Task: among 8 crystals of space group Immm that contain silicon, find one with a Drude plasma energy of 4.217 eV ± 0.030 eV. Each candidate is calculated separately with PBEsol in VASP 6.6.1.

The candidates and their volumes per atom, as obtained in earlier calculations:

| candidate | volume per atom (Å³) |
|---|---|
| Nb2NiSi2 | 13.968 |
| Zr2AlSi2 | 16.908 |
| Lu2AlSi2 | 18.567 |
| Nb2PtSi2 | 15.082 |
| Sc2AlSi2 | 17.197 |
| Hf2AlSi2 | 16.413 |
| Nb2CoSi2 | 13.860 |
| Nb2CuSi2 | 14.325 |

The volume per atom serves as a guide here, since earlier results for crystals of space group Immm that contain silicon show that a larger volume per atom mostly comes with a higher Drude plasma energy.

1. We start with Nb2CuSi2 and obtain 4.123 eV.
2. The value falls short of the target, so the next candidate has a larger volume per atom. Nb2PtSi2, at 15.082 Å³, gives 3.544 eV.
3. With Nb2PtSi2 the result moved the wrong way, which shows that the volume per atom does not account for everything. Since that is too low, Zr2AlSi2, with a larger volume per atom of 16.908 Å³, is next. Result: 4.177 eV.
4. Linear estimate: volume per atom ≈ 17.023 Å³. Closest remaining candidate: Sc2AlSi2, at 17.197 Å³. Result: 4.202 eV.

The crystal fits the target 4.217 eV. The search is finished.